Question: at which biaxial strain in the (001) plane does the effective hole mass of Hf2TiS6 (C2/m) reach 0.74 mₑ, within 0.01 mₑ? Answered by calculations with LAK in VASP 6.6.1. The crystal structures were relaxed beforehand with r2SCAN+D3(BJ). Given: calculations can be carried out at -2, -1, 0, +1 and +2 % and at no intermediate or further setting.

At 0 %, the first run gives 0.72 mₑ. The value is too low. One run does not give the direction, so a second run follows at +1 %: 0.74 mₑ. This is close enough to the target, and the search ends here after two runs.